At what pressure does GeSiC2 (P-6m2) have a lattice parameter a of 3.157 Å, to within 0.001 Å? I find out with calculations in GPAW 26.7.0, using PBE+D3(BJ). Only the settings 0, 2, 4 and 8 GPa are open to calculation.

At 0 GPa the result is 3.175 Å. With the value too high at this point, I use the fact that pressure usually shortens the lattice parameters. Accordingly I run 2 GPa next, which gives 3.165 Å.

The linear estimate through the last two points is 3.6 GPa. Taking the nearest available setting, 4 GPa, I obtain 3.157 Å. This meets the target of 3.157 Å within the tolerance, so no further run is needed.

All runs mentioned above appear in the following table in the order of their making.

| pressure (GPa) | a (Å) |
|---|---|
| 0 | 3.175 |
| 2 | 3.165 |
| 4 | 3.157 |